# Volume per atom of GeSnTe2 (R-3m) as a function of biaxial strain in the (11-20) plane

At which biaxial strain in the (11-20) plane does the volume per atom of GeSnTe2 (R-3m) reach 30.11 Å³, within 0.09 Å³? PBEsol calculations in CP2K 2026.2 are used to find out. Runs are available only at -2, -1, 0, +1 and +2 %.

Run 1 at 0 %: 29.64 Å³. The result so far is too low. Since stretching a crystal usually gives it more volume, the next run uses +2 %, which gives 30.51 Å³.

The last two results, joined by a straight line, point to about +1.1 %. We run the nearest available setting, +1 %, and obtain 30.07 Å³. The result matches the target of 30.11 Å³ within the tolerance, so the search stops after three runs.